# Determining the share of In replaced by Al needed for a given density of GaIn3Te3Se (Immm)

The task is to find the share of In replaced by Al at which GaIn3Te3Se (Immm) has a density of 6.5 g/cm³, allowing a deviation of 0.1 g/cm³. To do so, we perform calculations with WC in SIESTA. The available settings are limited to 0, 33.3, 66.7 and 100 %, and the answer must be sought among these.

Our starting point is 33.3 %, which gives 6.2 g/cm³. The value is below the target, but one run alone does not show which way to move. A second run at 0 % yields 6.6 g/cm³. Since this value is close enough to the target of 6.5 g/cm³, the search is complete. It took two runs.